Picking one of the crystals that contain zinc by its band gap

Our task is to find a crystal. It should have a band gap of 1.7 eV, within 0.1 eV. The candidates are 11 crystals that contain zinc, and we calculate them one by one with PBE+D3 in CP2K.

The next table shows one known value per candidate. It is the mean nearest-neighbour distance, taken from earlier calculations.

| candidate | structure | mean nearest-neighbour distance (Å) |
|---|---|---|
| ZnPb3S4 | R-3m | 2.84 |
| ZnTe | P6_222 | 2.69 |
| Zn3CdHg2Te6 | Cm | 2.71 |
| Zn3CdHg2S6 | Cm | 2.40 |
| Mg3ZnSe4 | Pm-3m | 2.74 |
| KZnF3 | cubic perovskite | 2.24 |
| MgZn3HgTe5 | R3m | 2.69 |
| ZnGa2S4 | I-4 | 2.31 |
| Li4ZnCdCl8 | F-43m | 2.43 |
| Zn3CdHg2Se6 | Cm | 2.52 |
| ZnCdTe2 | P-4m2 | 2.71 |

For crystals that contain zinc, a larger mean nearest-neighbour distance mostly goes with a smaller band gap. Earlier results show this. It helps us pick the next candidate.

The first candidate is Zn3CdHg2S6. Its band gap comes out as 0.8 eV.

The result is below what we want. We turn to KZnF3, which has a smaller mean nearest-neighbour distance of 2.24 Å. Its calculation gives 3.7 eV.

A straight line through the last two results puts the target at a mean nearest-neighbour distance of about 2.35 Å. Of the remaining candidates, ZnGa2S4 comes nearest (2.31 Å), and it gives 2.3 eV.

This search ends without finding the wanted crystal. The results so far narrow the mean nearest-neighbour distance down to a range. The search rule narrows it in the same way. That range runs from 2.31 Å to 2.40 Å. No untried candidate has a mean nearest-neighbour distance inside it. The closest we came was ZnGa2S4, at 2.3 eV.